## Selecting one of the crystals of three elements by maximum zone-centre phonon frequency without LO shift

Which of 12 crystals of three elements has a maximum zone-centre phonon frequency without LO shift of 357 cm⁻¹, within 10 cm⁻¹? I calculated the maximum zone-centre phonon frequency without LO shift with PBEsol in the unnamed plane-wave code, one candidate at a time. I start from the bulk moduli obtained in earlier calculations, which the table below gives for each candidate.

```
candidate  structure  bulk modulus (GPa)
ThAl8Pd4      I4/mmm                 135
AlAgS2          P3m1                  88
Ta3MoSi2        Fmm2                 233
MgAlSi        P4/nmm                  65
YMnC          P4/nmm                 110
ScIn3O6           R3                 171
Y3Zn2Pd       P4/mmm                  76
InCd2N          R-3m                  66
Ga7BP8            Pm                  91
NbGaO4         I-4m2                 180
Sc3In2N5        C2/m                 198
HfTiO4        I4_1md                 220
```

Among crystals of three elements, earlier results show that those with a higher bulk modulus mostly have a higher maximum zone-centre phonon frequency without LO shift. I used this to guide the choice.

1. I started with Ta3MoSi2, which gives 444 cm⁻¹.
2. Too high, so I looked for a lower bulk modulus and took Sc3In2N5 (198 GPa). The result is 579 cm⁻¹.
3. The result for Sc3In2N5 moved away from the target, against the rule of thumb, so the bulk modulus is not all that counts. I continue the search. Since the result is too high, the next candidate has a lower bulk modulus. I chose YMnC (110 GPa), which gives 564 cm⁻¹.
4. That is too high, so I turned next to a crystal with a lower bulk modulus: MgAlSi, whose bulk modulus is 65 GPa. It gives 362 cm⁻¹.

This crystal meets the target of 357 cm⁻¹, and I ended the search here.